### Adjusting pressure to reach a specified density in HfTiO4 (Pmmn)

At which pressure does the density of HfTiO4 (Pmmn) reach 7.732 g/cm³, within 0.040 g/cm³? Calculations with PBE in VASP 6.6.1 are used to find it. The choice of setting is restricted to 0, 5, 10, 15 and 20 GPa.

Run 1, at 20 GPa: 8.280 g/cm³.

The current value is too high. Since pressure raises the density, the next run uses 15 GPa, which gives 8.118 g/cm³.

A straight line through the last two runs reaches the target at about 3.1 GPa. The nearest available setting is 5 GPa, which gives 7.744 g/cm³.

That meets the target of 7.732 g/cm³. Search complete.